### Searching crystals that contain cobalt for a target density of states near the Fermi level

We seek, among 12 crystals that contain cobalt, a crystal whose density of states near the Fermi level equals 0.490 states/eV per atom to within 0.030 states/eV per atom. Each candidate is computed in turn with AM05 in SIESTA. Geometry relaxation had been carried out with PBE before these calculations.

The mean atomic mass of each candidate is already known and listed below.

```
candidate     structure  mean atomic mass (u)
CoNiCuMo          I-4m2                  69.3
Co2SeC           Pmn2_1                  52.2
Co3Cu5            P-6m2                  61.8
Co3W           P6_3/mmc                  90.2
Al2CoCu          P4/mmm                  44.1
Fe4Co            I4/mmm                  56.5
CoNiSiGe         Pmc2_1                  54.6
FeCoPt2           I-4m2                 126.2
Fe2CoNi          P4/mmm                  57.3
CoPd3        Cu3Au type                  94.5
BaLaCo2O6        P4/mmm                  49.0
Ti3CoPd2Ge3        Amm2                  70.4
```

Earlier results for crystals that contain cobalt indicate that those with a higher mean atomic mass mostly have a higher density of states near the Fermi level, which is used to guide the search.

For Co2SeC, the first candidate, the calculated density of states near the Fermi level is 0.705 states/eV per atom. A lower mean atomic mass is needed, and Al2CoCu (44.1 u) is calculated next, returning 0.506 states/eV per atom. With this, the crystal sought is found after two runs.